**Control of the electron affinity of Na2Se (antifluorite) by thickness of a film with (110) faces**

The aim was to find the thickness of a film with (110) faces that brings the electron affinity of Na2Se (antifluorite) to 2.41 eV, within 0.02 eV. The calculations used HSE06@PBE in GPAW 26.7.0. Before these calculations, the structures were relaxed with PBE, which is a different method. Only the settings 4.8, 9.7, 14.5 and 19.4 Å can be computed.

The first run, at 4.8 Å, gave 2.10 eV. Starting at the limit of the range, the first run gave too low a value. The remaining settings all lie on one side of it. Of these, 9.7 Å comes next. Its run gives 2.41 eV. This meets the tolerance. In total, the search required two runs.